Calculations with PBE in VASP were used to find the biaxial strain in the (001) plane giving SiGe2SnO8 (Pmmm) a strain normal to the plane of −0.160 %, within 0.040 %. No runs were possible between or beyond the listed settings, which were -1.5, -0.75, +0.75 and +1.5 %.

The run at −1.5 % came first and gave 0.366 %. Because a crystal that is stretched in a plane usually gets thinner across it and the value so far was too high, the setting +0.75 % was tried next. It gave −0.173 %. With this the target was reached within the tolerance. The search took two runs in total.